# Finding the biaxial strain in the (001) plane that gives SiGe (Pmm2) a chosen volume per atom

For SiGe (Pmm2), the task is to find the biaxial strain in the (001) plane at which the volume per atom equals 22.6 Å³ to within 0.1 Å³. The runs below are PBE calculations done in VASP 6.6.1. Calculations are available at 0, +0.8, +1.6 and +2.4 % and at no other settings.

At 0 %, the first run gives a value of 21.9 Å³. We know that stretching a crystal usually gives it more volume. With the current value too low, this points to +0.8 % as the next setting, which gives 22.1 Å³. A linear estimate from the last two runs puts the target near +2.80 %. The nearest setting we can use is +2.4 %. It gives 22.6 Å³. That is close enough to 22.6 Å³, and no further runs are needed.